At what biaxial strain in the (0001) plane does the strain normal to the plane of TaCuS2 (P6_3mc) come to −1.831 %, to within 0.200 %? I looked for it with PET-OMAD-S, run in UPET 0.3.1. I can only run it at -3, -1.5, +1.5 and +3 %.

The first run, at −3 %, gives 2.632 %. The current value is too high. The relevant fact here is that a crystal that is stretched in a plane usually gets thinner across it. Following it, the next setting is +1.5 %. That run gives −0.993 %.

Drawing a straight line through the last two points puts the target near +2.5 %. The nearest setting I can use is +3 %. It gives −1.879 %. This is close enough to −1.831 %. The search ends after three runs.